The question addressed here is which of 13 crystals of two elements has a band gap of 2.31 eV, within 0.30 eV. The band gap is calculated with HSE06+D3(BJ)-ATM in the unnamed plane-wave code for one candidate at a time. The geometries were not relaxed anew here, but taken from an earlier relaxation with PBE.

For all candidates the mean atomic mass is known in advance, as the following table shows.

| candidate | structure | mean atomic mass (u) |
|---|---|---|
| GeC | wurtzite | 42.3 |
| SiO2 | C2 | 20.0 |
| ZnS | P6_3mc | 48.7 |
| GeC | zinc blende | 42.3 |
| ZrO2 | P2_1/c | 41.1 |
| Li2O | antifluorite | 10.0 |
| ZnTe | P6_3mc | 96.5 |
| LaF3 | Pnma | 49.0 |
| TiO2 | P2_1/c | 26.6 |
| TaP | I4_1md | 106.0 |
| InN | wurtzite | 64.4 |
| TiO2 | I4_1/amd | 26.6 |
| GaN | wurtzite | 41.9 |

For crystals of two elements, earlier results indicate that a higher mean atomic mass mostly comes with a smaller band gap. This relation is used to direct the search.

For the first candidate, LaF3, the result is 9.65 eV. Since this is too high, a crystal with a higher mean atomic mass is taken next: TaP, with a mean atomic mass of 106.0 u, which gives 0.00 eV. From a straight line through the last two results, the target should correspond to a mean atomic mass of roughly 92.4 u, and the nearest remaining candidate, ZnTe with 96.5 u, gives 2.08 eV. It follows that this is the crystal being looked for, found after three runs.